# Screening films that contain oxygen by electron affinity

Among 8 films that contain oxygen, we look for an electron affinity of 2.0 eV with a tolerance of 0.1 eV. The electron affinity of each candidate is calculated with PBE in the unnamed code, one at a time. Each candidate's mean nearest-neighbour distance is known from earlier calculations. The values are:

```
candidate         crystal structure                   film  mean nearest-neighbour distance (Å)
BaZrO3(100)                  I4/mcm                  6.0 Å                                 2.13
Ba2YNbO6(110)                 Fm-3m                 12.0 Å                                 2.17
Na2Nb2SO5(10-11)                  –  9 Å, S at the surface                                 2.03
LaGaO3(11-20)                  R-3c                  8.4 Å                                 2.04
RbLuSO(11-20)                   R3m                  3.7 Å                                 2.38
LaCuO2(10-10)                  R-3m                  6.7 Å                                 1.89
Mg2ZnCdO4(010)                   Cm                  8.4 Å                                 1.97
Ta2O5(010)                     Pmmn                 19.7 Å                                 1.92
```

The choice is guided by earlier results for films that contain oxygen. In these, the crystals with a larger mean nearest-neighbour distance mostly have a smaller electron affinity.

Candidate 1 is LaCuO2(10-10), with a calculated electron affinity of 3.9 eV. This is too high, so the next candidate should have a larger mean nearest-neighbour distance. We take Ba2YNbO6(110), whose mean nearest-neighbour distance is 2.17 Å. It gives 2.7 eV. Linear estimate: a mean nearest-neighbour distance of about 2.33 Å. Nearest candidate left: RbLuSO(11-20), with 2.38 Å. Result: 2.0 eV. The result lies within the tolerance around the target, which makes this crystal the answer to the search.